I searched 10 crystals of space group R-3m for a minimum direct gap of 2.49 eV within 0.10 eV. The minimum direct gap of each candidate was computed individually with WC in GPAW. Before these calculations, I relaxed the crystal structures with PBEsol.

The candidates and their known mean atomic masses are as follows.

| candidate | mean atomic mass (u) |
|---|---|
| Ba2PI | 108.1 |
| B | 10.8 |
| Ba2NCl | 81.0 |
| LaCuO2 | 58.6 |
| InCuO2 | 52.6 |
| Ba2AsCl | 96.3 |
| SnPbTe2 | 145.3 |
| CsMgCl3 | 52.7 |
| Ba2PCl | 85.3 |
| Zn2Al3GaO8 | 29.2 |

For crystals of space group R-3m, earlier results indicate that the minimum direct gap is mostly smaller where the mean atomic mass is higher. I chose the candidates accordingly. I began with Ba2AsCl, which gave 0.96 eV. To bring the value up, I chose LaCuO2, whose mean atomic mass is lower at 58.6 u. Its result was 2.43 eV. This crystal is the one that was sought, and the search ended after two runs.